### Determination of the biaxial strain in the (11-20) plane that yields a prescribed density in YScInN3 (P3m1)

For YScInN3 (P3m1), the biaxial strain in the (11-20) plane giving a density of 6.248 g/cm³ within 0.010 g/cm³ is searched for, using MACE-MPA-0 as implemented in MACE 0.3.16. The settings considered here are restricted to -2.4, -1.6, -0.8 and 0 %.

An initial run is made at 0 % and results in 6.138 g/cm³. It is known that stretching a crystal usually lowers its density. With the current value too low, the calculation was therefore repeated at -0.8 %, which yielded 6.209 g/cm³.

A straight line through the last two runs reaches the target at about -1.24 %. The nearest available setting, -1.6 %, gives 6.278 g/cm³. The target of 6.248 g/cm³ lies between the results for the neighbouring settings -1.6 % and -0.8 %, but neither result falls within the tolerance. The closest is -1.6 %, with 6.278 g/cm³. Linear interpolation between the two results places the target at about -1.25 %.